Target elastic constant C11 within crystals that contain indium

This search covers 9 crystals that contain indium. It seeks an elastic constant C11 of 54.83 GPa (tolerance 5.00 GPa) and calculates it with PBEsol in VASP 6.6.1 for one candidate at a time. The table lists the formation energy of every candidate, taken from earlier calculations.

```
candidate          formation energy (eV/atom)
AlIn3N4 (P-43m)                       -0.3572
Ga2In3As2P3 (R3m)                     -0.2255
AlIn2N3 (I-4m2)                       -0.4609
In3AsP2 (P-4m2)                       -0.1940
InS (rock salt)                       -0.4485
AlGaIn2P4 (P3m1)                      -0.3098
InTlBi2 (P4/mmm)                       0.0243
GaIn3As3P (R3m)                       -0.1912
In3SbAs2 (P3m1)                       -0.1329
```

Earlier results for crystals that contain indium show that those with a higher formation energy mostly have a lower elastic constant C11. This guides the choice here.

Calculated first, In3AsP2 has an elastic constant C11 of 110.90 GPa. Above the target. A higher formation energy is tried with In3SbAs2 (-0.1329 eV/atom), which gives 85.43 GPa. That is too high, so a crystal with a higher formation energy is next: InTlBi2, at 0.0243 eV/atom. It gives 56.69 GPa. Target met: InTlBi2 gives 56.69 GPa, after three runs.